Among 14 crystals that contain silicon, the search is for a crystal with a minimum direct gap of 0.609 eV, allowing 0.100 eV. Each candidate's minimum direct gap is computed in turn with PBEsol in VASP 6.6.1. Earlier calculations provide the formation energy of each candidate, as listed below.

```json
[
  {"candidate": "RuSi (zinc blende)", "formation energy (eV/atom)": 0.368},
  {"candidate": "Si4PbC5 (Cm)", "formation energy (eV/atom)": 0.153},
  {"candidate": "MgSiSeC (R3m)", "formation energy (eV/atom)": 0.179},
  {"candidate": "Si3C3N8 (R-3m)", "formation energy (eV/atom)": 0.158},
  {"candidate": "TiSiO4 (Pmn2_1)", "formation energy (eV/atom)": -2.941},
  {"candidate": "MgCdCu4Si2Se8 (Pm)", "formation energy (eV/atom)": -0.443},
  {"candidate": "CdAg2SiSe4 (I-42m)", "formation energy (eV/atom)": -0.315},
  {"candidate": "Si3GeC4 (Cm)", "formation energy (eV/atom)": -0.103},
  {"candidate": "Sr2Si (Pnma)", "formation energy (eV/atom)": -0.393},
  {"candidate": "La4SiO8 (C2/m)", "formation energy (eV/atom)": -3.163},
  {"candidate": "NbSi2BiO8 (I-4m2)", "formation energy (eV/atom)": -2.414},
  {"candidate": "TiSi2GeN4O2 (P1)", "formation energy (eV/atom)": -1.498},
  {"candidate": "SiSn3O8 (Cmmm)", "formation energy (eV/atom)": -1.966},
  {"candidate": "Mg4HfSiO8 (F-43m)", "formation energy (eV/atom)": -2.965}
]
```

Previous results for crystals that contain silicon reveal that the formation energy and the minimum direct gap tend to move in opposite directions, those with a higher formation energy mostly having a smaller minimum direct gap. This helps to narrow the search.

The first candidate is La4SiO8, whose minimum direct gap comes out as 2.706 eV. The last result lies above the target, which points to a crystal with a higher formation energy. MgCdCu4Si2Se8, at −0.443 eV/atom, produces 0.592 eV. That matches the target of 0.609 eV, so this crystal is the one being looked for.